### Finding the biaxial strain in its plane that gives Sb6Te8S (single layer) the minimum direct gap we want

The question here is simple: which biaxial strain in its plane gives Sb6Te8S (single layer) a minimum direct gap of 0.884 eV, to within 0.002 eV? We answer it step by step with TPSS calculations in VASP. A separate method, PBEsol, was used to relax the crystal structures before these calculations were run. We are limited to a fixed set of settings here, namely 0, +0.8, +1.6 and +2.4 %, so no other values can be chosen.

We begin at 0 %, which gives 0.887 eV. Our first run sat at one end of the range of settings, and the value it gave was too high. The only way forward is towards the other end, so we try +0.8 % next and obtain 0.883 eV. That is close enough to the target of 0.884 eV, and we can stop.